The question here is which strain along [110] under uniaxial stress brings the volume per atom of Mn3CuAs2 (P4mm) to 13.51 Å³, with a tolerance of 0.01 Å³. The runs were done with PBEsol in VASP. Keep in mind that runs can be done only at 0, +1.2, +2.4 and +3.6 %.

At 0 %, the first result is 13.28 Å³. Our value is too low. It is known that stretching a crystal usually gives it more volume. Following that, we try +1.2 % and obtain 13.35 Å³. From the last two runs, a linear estimate places the target at about +3.9 %. At +3.6 %, the nearest available setting, we obtain 13.51 Å³. That is within the tolerance, which ends the search after three runs.